Screening crystals of three elements for a given density

This section describes how I searched 12 crystals of three elements for a density of 2.5 g/cm³ (within 0.2 g/cm³), computing the density for each candidate in turn with r2SCAN+D4 in VASP 6.6.1.

For all candidates, the mean atomic mass is known beforehand. The values are listed below.

```
candidate         structure  mean atomic mass (u)
Al2SeS                P-6m2                    41
CdHgS2                P-4m2                    94
Cd2HgTe3               P3m1                   135
Zn4Te3Se               P3m1                    90
LiAlO2                 R-3m                    16
Sb2TeS2                 R3m                    87
BaBiO3                 C2/m                    79
K4SeS                  R-3m                    45
Sb2Te2Se                R3m                   116
SiTeS                  Ima2                    63
KCaF3      cubic perovskite                    27
CsSeN                  Amm2                    75
```

For crystals of three elements, earlier calculations show that the density mostly rises with the mean atomic mass: a higher mean atomic mass usually comes with a higher density. This guided my choice. Starting with CdHgS2, I obtain 6.1 g/cm³. Because this is too high, I picked KCaF3 next, with a lower mean atomic mass (27 u). The calculation yields 2.6 g/cm³. That is within the tolerance of the target, and I stopped the search at this crystal.